The aim is to find the pressure at which As4SeS (Pc) attains a lattice parameter c of 3.84 Å (tolerance 0.01 Å). Calculations with r2SCAN+D3(BJ) in VASP 6.6.1 are used to answer this. Results can be obtained at 0, 1, 2 and 3 GPa. Intermediate or additional settings are not available.

The run at 0 GPa returns 3.89 Å.
At this stage the result is too high. It is known that pressure usually shortens the lattice parameters. The search therefore moves to 2 GPa, where the value is 3.84 Å.
The target is thereby reached within the tolerance, which ends the search after a total of two runs.